Which of these 12 crystals of space group I4_1/amd that contain oxygen has a band gap of 3.0 eV, within 0.1 eV? Each candidate is calculated in turn, with WC in SIESTA 5.4.2.

Known beforehand: the mean atomic mass of every candidate.

<table>
<tr><th>candidate</th><th>mean atomic mass (u)</th></tr>
<tr><td>LiGaO2</td><td>27.17</td></tr>
<tr><td>LiInO2</td><td>38.44</td></tr>
<tr><td>SiGeO4</td><td>27.45</td></tr>
<tr><td>NbO2</td><td>41.63</td></tr>
<tr><td>BaCu2O2</td><td>59.28</td></tr>
<tr><td>BaAg2O2</td><td>77.01</td></tr>
<tr><td>BaAu2O2</td><td>112.65</td></tr>
<tr><td>ZrO2</td><td>41.07</td></tr>
<tr><td>BaLi2O2</td><td>36.64</td></tr>
<tr><td>SiO2</td><td>20.03</td></tr>
<tr><td>LaVO4</td><td>42.31</td></tr>
<tr><td>ScVO4</td><td>26.65</td></tr>
</table>

In crystals of space group I4_1/amd that contain oxygen, the band gap is mostly smaller where the mean atomic mass is higher. Earlier results show this, and we use it to choose. The first candidate is BaAg2O2. Its band gap comes out at 1.7 eV. The value falls short. The choice moves to a lower mean atomic mass: LaVO4, at 42.31 u. It gives 3.0 eV. That is close enough to 3.0 eV. This crystal is the answer.